Which of these 16 silicon vacancies has a defect formation energy of 2.7 eV, give or take 0.3 eV? One candidate at a time, MACE-MPA-0 calculations in MACE 0.3.16 answer that.

The table below lists the outward shift of the neighbours of each candidate, as known from earlier calculations.

```
candidate	crystal structure	defect	mean outward shift of neighbours (Å)
Si11Ge	P3m1	Si vacancy (site 9 of 11), cell of 35 atoms	-0.24
WSi2	Immm	Si vacancy, −0.5% biaxial strain in the (100) plane, cell of 26 atoms	-0.01
W3Si4Ge2	Fmm2	Si vacancy (next to 2 Ge, 3 Si and 5 W), cell of 26 atoms	-0.01
Hf2Si	I4/mcm	Si vacancy, cell of 23 atoms	-0.01
SiC	wurtzite	Si vacancy, cell of 47 atoms	0.20
SiGe3	C2/m	Si vacancy, +1% biaxial strain in the (11-20) plane, cell of 31 atoms	-0.25
Si13Ge3	Cm	Si vacancy (site 9 of 13), cell of 31 atoms	0.14
Tl2HgSiTe4	I-42m	Si vacancy, cell of 31 atoms	0.67
MoSi2	P6_222	Si vacancy, cell of 26 atoms	-0.03
Nb2WSi3C6	P3m1	Si vacancy (site 1 of 3), cell of 47 atoms	0.14
ZnSiO3	Cm	Si vacancy (4-fold site), cell of 29 atoms	0.42
TaW2MoSi8	P2/m	Si vacancy (next to 1 Mo, 5 Si, 2 Ta and 2 W), cell of 23 atoms	-0.02
Si4GePb	P3m1	Si vacancy (site 1 of 4), cell of 23 atoms	-0.27
SiSn3C4	P-43m	Si vacancy, cell of 31 atoms	0.38
CoNiPt2Si4	Pm	Si vacancy (site 2 of 4), cell of 31 atoms	0.02
Mg2SiGeN4	I-4	Si vacancy, cell of 39 atoms	0.18
```

Earlier results for silicon vacancies show that those with a larger outward shift of the neighbours mostly have a higher defect formation energy, which helps guide the choice.

I began with the Si vacancy in Mg2SiGeN4 and got a defect formation energy of 12.2 eV.

With the last result too high, the Si vacancy in SiGe3 follows (outward shift of the neighbours -0.25 Å, which is smaller), and it gives 1.9 eV.

A straight line through the last two results puts the target at an outward shift of the neighbours of about -0.22 Å. Of those left, the Si vacancy in Si11Ge comes nearest (-0.24 Å), and it gives 2.8 eV.

It falls within the tolerance, so the crystal has been found.